To find the pressure that brings the lattice parameter a of AlCuI3Br (Cm) to 12.7203 Å (within 0.0200 Å), I ran a series of PBE+D3(BJ) calculations with GPAW 26.7.0. You can't pick an arbitrary value here. Runs are possible only at 0, 0.5, 1 and 1.5 GPa.

The run at 0.5 GPa is the starting point, and it yields 12.9708 Å. At this point the result is too high. The physics helps here: pressure usually shortens the lattice parameters. So 1.5 GPa is the sensible next step, and it returns 12.7277 Å. That is within the tolerance, so the search stops here.